The question addressed here is what strain along [1-100] under uniaxial stress gives SiGe2Pb (P3m1) a mean nearest-neighbour distance of 2.480 Å, allowing a deviation of 0.001 Å. It is answered by calculations with PBEsol in VASP. Calculations are available only at -2.4, -1.6, -0.8 and 0 %.

A first calculation at 0 % gives a value of 2.492 Å. So far the value is too high. It is known that stretching a crystal usually moves its atoms apart. The search therefore continues with −1.6 %, and the result is 2.484 Å.

The last two runs, joined by a straight line, point to approximately −2.40 %. At −2.4 %, the closest available setting, the value is 2.480 Å. This result is close enough to the target, within the stated tolerance, and the search ends at this point.